Tuning the in-plane stress of ZrHf2SiO8 (I-4m2) through the biaxial strain in the (001) plane

It is to be determined at which biaxial strain in the (001) plane an in-plane stress of -2.85 GPa ± 0.50 GPa is obtained for ZrHf2SiO8 (I-4m2). PET-OMat-S calculations are run in UPET for this. No settings other than -1.5, -0.75, +0.75 and +1.5 % are accessible for the runs.

First, +1.5 % is tried. This gives 4.76 GPa. Because more stretching needs more tensile stress, a value that is too high indicates on which side the next setting should lie. The setting +0.75 % was taken and yielded 2.43 GPa. The last two runs are joined by a straight line, which meets the target at about -0.95 %. The nearest setting, -0.75 %, gives -2.68 GPa. The result lies close enough to the target, and no further runs are needed. In total, three runs were made.